Which strain along [110] under uniaxial stress brings the minimum optical phonon frequency of SiC (zinc blende) to its target value

At what strain along [110] under uniaxial stress does the minimum optical phonon frequency of SiC (zinc blende) come to 765.29 cm⁻¹, within 1.00 cm⁻¹? To answer this, we ran calculations with PBEsol in GPAW 26.7.0 at a sequence of settings. Only the settings -2, -1, +1 and +2 % were available for runs, and no values between them have been computed.

The first run, at -2 %, gave 788.95 cm⁻¹.

After the first run, made at an extreme of the range, came out too high, the direction of the search was fixed, and the following run at +1 % produced 776.75 cm⁻¹.

Since the previous step moved the right way without reaching the target, the next run was placed further on, at +2 %, giving 764.92 cm⁻¹.

The result matches the target of 765.29 cm⁻¹ within the tolerance, and with three runs made the search was finished.

By interpolation between the runs, exactly 765.29 cm⁻¹ corresponds to a setting of about +1.97 %.